At what strain along [110] under uniaxial stress does the density of SrHfO3 (cubic perovskite) reach 7.240 g/cm³, to within 0.005 g/cm³? We answer this with calculations using PBE in Quantum ESPRESSO 7.5. The runs are restricted to -1.6, -0.8, 0, +0.8 and +1.6 %, and no other settings can be used.

A first run at 0 % yields 7.298 g/cm³. The value so far is too high. Since stretching a crystal usually lowers its density, the next setting should be +1.6 %, which gives 7.243 g/cm³. That is within the tolerance, so the search finishes after two runs.